We want the biaxial strain in its plane at which GaTlS2 (single layer) has a minimum direct gap of 1.182 eV. A deviation of up to 0.005 eV is acceptable. The calculations use LDA in GPAW. Only the settings -1, 0, +1 and +2 % are open to us.

We begin at +2 %. The result is 1.153 eV. The search starts at the edge of the range of settings. That first value is already too low. So every remaining candidate lies on one side. Next comes 0 %. The result is 1.219 eV.

Draw a straight line through the last two results. It meets the target near +1.1 %. We run the nearest setting, +1 %, and get 1.184 eV. The target was 1.182 eV. This result lies within the tolerance, so we stop after three runs.